The aim is to identify, among 12 crystals of space group I-4m2, one with a band gap of 4.9 eV (within 0.2 eV), calculating candidates one after another with HSE06 in VASP. Prior to computing the properties, each structure was relaxed with PBEsol. The mean atomic mass is already known for every candidate and is listed below.

```
candidate	mean atomic mass (u)
TaAlO4	45.32
Cd3Hg2Se5	113.33
ZrSiO4	30.55
Sc2AsPO8	26.98
GeSb2S4	63.48
AlIn2AsP2	65.58
Zn4CdS5	53.42
HfTiSi2O8	34.21
Ga2InN3	49.38
HfTiSiGeO8	37.92
Al2InAs3	65.59
Al5As3P2	42.16
```

Earlier results for crystals of space group I-4m2 show that those with a higher mean atomic mass mostly have a smaller band gap. This trend guided the choice of candidates.

First in line is Zn4CdS5, yielding 3.1 eV. Since the value is below the target, the next choice is Sc2AsPO8, whose mean atomic mass is lower at 26.98 u. The result is 6.2 eV. Next, HfTiSiGeO8 is chosen, since its mean atomic mass of 37.92 u lies nearest to 38.07 u, where a straight line through the last two results meets the target. It gives 2.7 eV. Joining the last two results by a straight line gives an estimated mean atomic mass of about 31.04 u, and ZrSiO4, with 30.55 u, is the closest candidate left. Its result is 5.0 eV. This crystal is therefore the one sought, and the search ends here.